This section searches 12 crystals of space group Pm that contain germanium for one with a density of 9.9 g/cm³, to within 0.2 g/cm³. Candidates are calculated one at a time with PET-OMat-S in UPET.

The following table gives the mean atomic mass of each candidate, which is known beforehand.

| candidate | mean atomic mass (u) |
|---|---|
| PtRu3Si3Ge | 81.9 |
| NiPd3Si3Ge | 66.9 |
| SiGe5SnC5 | 47.5 |
| Ge11Sn5 | 87.0 |
| Ni4Ir4Si5Ge3 | 85.1 |
| Ge2Sn6Te2Se5S | 96.2 |
| W2GeSnO10 | 51.4 |
| Ti2Pt2Si3Ge | 80.3 |
| VGeN2F2 | 31.6 |
| TiNiSiGe | 51.8 |
| Pd5Pt3Si4Ge4 | 95.0 |
| Pt3RuSiGe3 | 116.5 |

The choice was guided by a trend seen in earlier results for crystals of space group Pm that contain germanium, namely that a higher mean atomic mass mostly comes with a higher density. Starting with NiPd3Si3Ge, the calculated density is 7.5 g/cm³. Since the result lies below the target, the next candidate should have a higher mean atomic mass. This is Ge11Sn5, with 87.0 u, and its calculation gives 5.2 g/cm³. The result for Ge11Sn5 moved away from the target, contrary to the rule of thumb, which shows that the mean atomic mass is not the only factor. The search nevertheless continues. Since the result lies below the target, the next candidate should have a higher mean atomic mass. This is Pt3RuSiGe3, with 116.5 u, and its calculation gives 12.1 g/cm³. This is too high, so a crystal with a lower mean atomic mass is tried next: Pd5Pt3Si4Ge4, whose mean atomic mass is 95.0 u. It gives 9.9 g/cm³. The result agrees with the target of 9.9 g/cm³ within the tolerance, and the search among the crystals ends here.